### Finding the strain along [0001] under uniaxial stress at which SiC (P3m1) reaches a target birefringence

At which strain along [0001] under uniaxial stress does the birefringence of SiC (P3m1) come to 0.094, within 0.003? This was determined from PBEsol calculations in VASP 6.6.1. Within this study, runs can be made at 0, +1, +2 and +3 % and at no other setting.

A first calculation at 0 % results in 0.042.
+2 % was tried next, because the first run, made at the end of the range of settings, gave a value that was too low and left candidates on one side only. It gave 0.074.
A straight line through the last two runs reaches the target at about +3.3 %. The nearest available setting, +3 %, gives 0.092.
This meets the target: at +3 %, the value is 0.092, after three runs in total.